**Finding a target minimum direct gap among crystals of space group I4/mmm**

We calculate the minimum direct gap of 11 crystals of space group I4/mmm one after another, with WC in GPAW, until one lands within 0.100 eV of 2.028 eV. The crystal structures come from an earlier relaxation with r2SCAN. The table gives the known mean atomic mass of each candidate.

```
candidate  mean atomic mass (u)
BaMg2Sb2                     86
BaMg2P2                      50
SiO2                         20
Cd4CCl4                      67
Na3ScI4F2                    66
CaC2                         21
NaAgSe                       70
Sr2ZnAs2                     78
Cs2CdCl4                     74
Hf2N2O                       80
NaAgS                        54
```

Among crystals of space group I4/mmm, earlier results show that a higher mean atomic mass mostly goes with a smaller minimum direct gap. This guides the choice. We start with NaAgS. Its minimum direct gap comes out as 2.488 eV. That is too high, so the next candidate has a higher mean atomic mass: Na3ScI4F2, at 66 u. It gives 2.671 eV. The result for Na3ScI4F2 breaks the expected trend and moves away from the target, so more than the mean atomic mass counts. Since the value is too high, we choose Cs2CdCl4, whose mean atomic mass is higher at 74 u. Its result is 3.461 eV. Against the rule of thumb, Cs2CdCl4 lands further from the target. The mean atomic mass is clearly not the only factor. Since the value is too high, we choose BaMg2Sb2, whose mean atomic mass is higher at 86 u. Its result is 0.701 eV. The linear estimate from the last two results is a mean atomic mass of about 80 u. The nearest remaining candidate is Hf2N2O, at 80 u, which gives 2.105 eV. This is the crystal sought. The search takes five runs in all.